**Searching films that contain silicon for a given ionisation energy**

One at a time, 8 films that contain silicon are calculated with HSE06@PBE in GPAW until one has an ionisation energy of 5.69 eV, within 0.10 eV. The structures used here were relaxed in advance at the PBEsol level.

Earlier calculations give the band gap of each candidate, as listed below.

| candidate | crystal structure | film | band gap (eV) |
|---|---|---|---|
| MgSiN2(11-20) | R3m | 9.2 Å | 2.877 |
| Si2PbC3(11-20) | P3m1 | 9.9 Å | 0.885 |
| Si2Ge(11-20) | P-3m1 | 5.8 Å, H-capped | 2.114 |
| MgSiO3(001) | C2/c | 9.8 Å | 4.877 |
| SnSiO4(010) | Cmmm | 6.4 Å | 3.327 |
| ZrSiC2(11-20) | P6_3mc | 5.0 Å | 0.822 |
| LiSiNO(100) | Pca2_1 | 13.0 Å | 5.141 |
| Li2CdSiO4(100) | C2/m | 4.8 Å | 3.555 |

Among films that contain silicon, a larger band gap has mostly gone with a higher ionisation energy in earlier results. The search uses this as a guide, within films that contain silicon. First candidate: SnSiO4(010). It gives 8.87 eV. Since the value is too high, Si2PbC3(11-20) is chosen for its smaller band gap of 0.885 eV. Its result is 4.53 eV. Too low. The next candidate should have a larger band gap, so Si2Ge(11-20) (2.114 eV) is tried. It gives 5.16 eV. Linear estimate from the last two results: a band gap of about 3.148 eV. The closest remaining candidate is MgSiN2(11-20), at 2.877 eV. It gives 5.62 eV. This is the crystal that was looked for, so the search ends here.